Target: a longitudinal speed of sound of 5.16 km/s, within 0.09 km/s, among 10 crystals of space group I-42m. Candidates are run one by one with PBEsol in VASP.

The table lists the mean nearest-neighbour distance of every candidate, taken from earlier calculations.

| candidate | mean nearest-neighbour distance (Å) |
|---|---|
| Zn2InCuS4 | 2.3147 |
| In4GeSb2Te | 2.7067 |
| BeAg2GeS4 | 2.2354 |
| Be2AlCuS4 | 2.1551 |
| MgZn2CdO4 | 1.9979 |
| CaZn3O4 | 2.0065 |
| Cu2ZnSnS4 | 2.3010 |
| BeAg2PbS4 | 2.2591 |
| Rb2HgSnTe4 | 3.0214 |
| Na4MgZn3As4 | 2.7281 |

The choice is guided by earlier results for crystals of space group I-42m: where the mean nearest-neighbour distance is larger, the longitudinal speed of sound is mostly lower. For Na4MgZn3As4, the first candidate, the result is 4.21 km/s. Too low, so next is Zn2InCuS4, with its smaller mean nearest-neighbour distance (2.3147 Å). It comes out at 5.10 km/s. This is the crystal that was sought, and the search ends.